## Finding the biaxial strain in the (0001) plane that gives Sc2AlBiO6 (R3) a chosen minimum direct gap

The question is which biaxial strain in the (0001) plane brings the minimum direct gap of Sc2AlBiO6 (R3) to 2.730 eV, within 0.020 eV. Calculations with PBEsol in GPAW answer it. Runs are possible only at -2, -1, 0, +1 and +2 %.

The search starts at +2 %. The result is 2.521 eV. The first setting lay at the edge of the range. The resulting value was too low. The search could only continue in one direction. It continued with 0 %. The value there is 2.723 eV. This meets the target of 2.730 eV within the tolerance. The search stops after two runs.